The question is which pressure gives AlP (wurtzite) a volume per atom of 20.31 Å³, within 0.02 Å³. Runs at several settings with PBE+D3 in Quantum ESPRESSO answer it. For reference, the available settings are 0, 0.5, 1 and 1.5 GPa, and no others.

The first run, at 0 GPa, gives 20.55 Å³. It is known that pressure lowers the volume per atom. With the current value too high, the next setting to try is 1 GPa, which yields 20.31 Å³. After two runs, the answer is 1 GPa, where the value is 20.31 Å³, in agreement with the target of 20.31 Å³.